At which share of N replaced by C does the lattice parameter b of HfTi2Nb3N6 (C2/m) come to 3.0797 Å, within 0.0040 Å? Calculations with MACE-MPA-0 in MACE 0.3.16 answer this. Only the settings 0, 16.7, 50, 83.3 and 100 % can be used for the calculations.

At 50 %, the first calculation gives 3.1494 Å.

The value is above the target. With only one run it is not yet clear which direction lowers it, so the next run is at 16.7 %, which gives 3.1082 Å.

The last step went the right way but not far enough, so the next run is at 0 %, further on. It gives 3.0784 Å.

The value falls within the tolerance of the target, which completes the search in three runs.

Interpolation between the runs puts the exact value of 3.0797 Å at about 0.7 %.